## Biaxial strain in the (0001) plane as a control on the birefringence of CdH2O2 (P-3m1)

Calculations with PBEsol+D3(BJ) in Quantum ESPRESSO are used to determine the biaxial strain in the (0001) plane at which CdH2O2 (P-3m1) has a birefringence of -0.2009, to within 0.0020. The geometries were taken from an earlier relaxation with PBE+D3(BJ). Calculations are available only at the following settings: -2.4, -1.6, -0.8 and 0 %.

Starting at 0 %, the result is -0.2223.

With the extreme setting already giving too low a value, the search can only proceed in one direction. The next run therefore uses -1.6 %, and the value it gives is -0.2000.

That result is close enough to the target, so no further runs are needed. In total the search took two runs.

To reach exactly -0.2009, an interpolation between the runs suggests a setting of about -1.535 %.